**Which of the crystals of space group P-6m2 has the desired bulk modulus**

The target is a bulk modulus of 371 GPa, with a tolerance of 10 GPa, and the candidates are 11 crystals of space group P-6m2. Their bulk modulus is calculated one by one with PBEsol in Quantum ESPRESSO 7.5. Earlier calculations give the mean nearest-neighbour distance for each candidate, as shown in the following table.

```
candidate  mean nearest-neighbour distance (Å)
YHSe                                    2.4317
Ca3Te2Se                                3.0708
Sr3Te2Se                                3.2290
Ta2VN3                                  2.1490
VWN2                                    2.1036
Ta2NbN3                                 2.2113
Al3Rh                                   2.6060
Ba3Te2Se                                3.3952
OsRe7                                   2.7187
Ta2WCN2                                 2.1843
Y2Se2S                                  2.7371
```

Earlier results suggest a useful rule for crystals of space group P-6m2: where the mean nearest-neighbour distance is larger, the bulk modulus is mostly lower. The search followed this rule in choosing candidates. For Ta2WCN2, the first candidate, the bulk modulus is 357 GPa. As this is below the target, the next candidate is Ta2VN3, whose mean nearest-neighbour distance of 2.1490 Å is smaller. Its calculation yields 353 GPa. Against the rule of thumb, Ta2VN3 lies further from the target than the previous candidate. Evidently the mean nearest-neighbour distance is not all that counts, and further candidates are considered. Since the result lies below the target, the next candidate should have a smaller mean nearest-neighbour distance. This is VWN2, with 2.1036 Å, and its calculation gives 377 GPa. This crystal is therefore the one that was sought, found after three runs.